It was to be found which of 11 crystals that contain iodine reaches a formation energy of −0.95 eV/atom, within 0.06 eV/atom. For this, the candidates were calculated one at a time with PBE, using VASP.

From earlier calculations, the following values of volume per atom are available for the candidates:

```
candidate,structure,volume per atom (Å³)
TlPbI3,cubic perovskite,51.1
CsAuIBr2,Fmmm,39.8
BaYbPI,R3m,34.9
CaSbI,Fmmm,34.1
Ag3I2Br,P-6m2,28.4
Rb3I2Br,P-3m1,49.3
MnCoPI,P3m1,19.3
In2Tl2IBr2Cl,P4mm,35.2
CsRb2KI2Br2,I-4m2,49.4
NiHI,P6_3/mmc,18.1
V2SeI2O,P4mm,24.7
```

For crystals that contain iodine, a larger volume per atom has been found in earlier results to go mostly with a lower formation energy. The choice was guided by this.

For CaSbI, the first candidate, the formation energy came out as −0.87 eV/atom. To bring the result down, In2Tl2IBr2Cl was taken next, as its volume per atom of 35.2 Å³ is larger. It gave −0.77 eV/atom. The result for In2Tl2IBr2Cl moved away from the target, against the rule of thumb, so the volume per atom is not all that counts. The search was continued. To bring the result down, Rb3I2Br was taken next, as its volume per atom of 49.3 Å³ is larger. It gave −1.68 eV/atom. From a straight line through the last two results, a volume per atom of about 38.0 Å³ would be needed. CsAuIBr2, with 39.8 Å³, is the closest of those left and gave −0.95 eV/atom. A value of −0.95 eV/atom was obtained for CsAuIBr2, which meets the target of −0.95 eV/atom. Four runs were needed in all.